Adjustment of share of Ta replaced by V toward a set volume per atom for Ta2O5 (C2/c)

The target was a volume per atom of 11.116 Å³ for Ta2O5 (C2/c), within 0.090 Å³, reached by varying the share of Ta replaced by V. The calculations used r2SCAN in the unnamed code. Runs were possible only at 0, 25, 50, 75 and 100 %.

The search started at 25 %, which gave 11.543 Å³. One run above the target left the direction open, so the next was made at 75 %. It gave 10.750 Å³. From a straight line through the last two points, the target lay at about 52 %. A run at the nearest available setting, 50 %, returned 11.079 Å³. This was close enough to 11.116 Å³ to end the search. In total it took three runs.